## Selecting from crystals of space group Pm by mean nearest-neighbour distance

Target: a mean nearest-neighbour distance of 2.645 Å, tolerance 0.010 Å, among 8 crystals of space group Pm. The calculations use PET-MAD-S 1.6 in UPET 0.3.1 and treat one candidate at a time.

Already known for each candidate is the mean atomic mass, listed here:

| candidate | mean atomic mass (u) |
|---|---|
| ZrSn2N4 | 54.95 |
| Zn8Cd2TeSeS8 | 60.55 |
| MgZn7Te8 | 93.92 |
| GaIn5Sb3As3 | 102.82 |
| NbWSi3Ge | 72.27 |
| ZnCd2HgTe2Se2 | 112.99 |
| Al3GaSb2AsP | 62.51 |
| ZnCd3Se2S2 | 78.08 |

Among crystals of space group Pm, earlier results show that a higher mean atomic mass mostly goes with a larger mean nearest-neighbour distance. This guides the choice.

The first calculation treats Zn8Cd2TeSeS8 and yields 2.371 Å.

The result stays under the target. The next candidate, MgZn7Te8, has a higher mean atomic mass (93.92 u) and gives 2.652 Å.

The value falls within the tolerance, which makes this the crystal the search looks for.